Finding the biaxial strain in the (010) plane that gives Al4SbAs3 (Cm) a chosen density

At which biaxial strain in the (010) plane does the density of Al4SbAs3 (Cm) come to 3.924 g/cm³, within 0.020 g/cm³? This is answered with LDA in CP2K. Runs are available only at 0, +1.5, +3 and +4.5 %.

The first setting is 0 %. It gives 3.972 g/cm³. The result so far is too high. Since stretching a crystal usually lowers its density, the next setting is +3 %. It gives 3.803 g/cm³. A straight line through the last two points crosses the target at about +0.9 %. The run at +1.5 %, the nearest setting, gives 3.888 g/cm³. The search ends without a match. 0 % and +1.5 % are adjacent settings, and their results bracket 3.924 g/cm³. Neither is close enough. +1.5 % comes closest, at 3.888 g/cm³. Between the two, a straight line crosses 3.924 g/cm³ at about +0.9 %.

Every run described so far appears in the table below, in the order in which it was done.

| strain (%) | density (g/cm³) |
|---|---|
| 0 | 3.972 |
| 3 | 3.803 |
| 1.5 | 3.888 |